**Screening crystals of two elements for a target density**

Among 8 crystals of two elements, one with a density of 3.4 g/cm³ to within 0.2 g/cm³ is sought. Candidates are calculated one after another, using optB88-vdW in VASP 6.6.1.

The following table lists the mean atomic mass, already known, for each candidate.

| candidate | structure | mean atomic mass (u) |
|---|---|---|
| ZrS2 | CdI2 type | 52 |
| AgAu3 | Cu3Au type | 175 |
| LiCl | wurtzite | 21 |
| FeCo3 | Cu3Au type | 58 |
| Si3Sn | P3m1 | 51 |
| MoTe2 | R3m | 117 |
| SiC | P3m1 | 20 |
| ZrSe2 | R-3m | 83 |

The selection relies on a trend seen in earlier results for crystals of two elements: a higher mean atomic mass mostly accompanies a higher density. The first calculation, for SiC, gives 3.0 g/cm³. As the result lies below the target, Si3Sn is chosen next for its higher mean atomic mass of 51 u. It yields 3.5 g/cm³. With this result the target of 3.4 g/cm³ is met within the tolerance, and the search among the crystals ends here.